Goal: find the biaxial strain in the (0001) plane at which the density of PbIBr (R3m) reaches 5.79 g/cm³, within 0.01 g/cm³. Calculations with rev-vdW-DF2 in VASP are used to answer this. Of all possible settings, only -1.2, 0, +1.2 and +2.4 % can be used in a run.

At 0 %, the first calculation returns 5.87 g/cm³.
Current result is too high, and stretching a crystal usually lowers its density. That points to +1.2 %, which comes out at 5.81 g/cm³.
Going further in the same direction, to +2.4 %, gives 5.76 g/cm³, since the last step did not go far enough.
No setting meets the tolerance. +1.2 % and +2.4 % are neighbours and bracket 5.79 g/cm³, yet both miss. The nearer one is +1.2 %, with 5.81 g/cm³. Linear interpolation puts the target at roughly +1.7 %.

Every run mentioned above appears in the table below, in run order.

| strain (%) | density (g/cm³) |
|---|---|
| 0 | 5.87 |
| 1.2 | 5.81 |
| 2.4 | 5.76 |